The aim was to find the pressure at which YZrHf2 (P-6m2) has a lattice parameter a of 3.2304 Å, to within 0.0010 Å, using PBEsol calculations in GPAW. Calculations are available only at 0, 0.5, 1 and 1.5 GPa, so the answer is limited to these settings.

A first calculation at 0 GPa yields 3.2460 Å. Given that pressure usually shortens the lattice parameters, a value that is too high points toward 0.5 GPa, and the run there gave 3.2396 Å. A linear estimate from the last two runs points to about 1.22 GPa. We used 1 GPa, as near to this as possible, and found 3.2333 Å. The change was in the right direction but too small, and the next run, at 1.5 GPa, goes further. It gives 3.2271 Å. Since the target of 3.2304 Å lies between the results for 1 GPa and 1.5 GPa, which are neighbours among the available settings, and neither is within the tolerance, the search finds no suitable setting. The best is 1 GPa with 3.2333 Å. A straight line through both results meets the target near 1.23 GPa.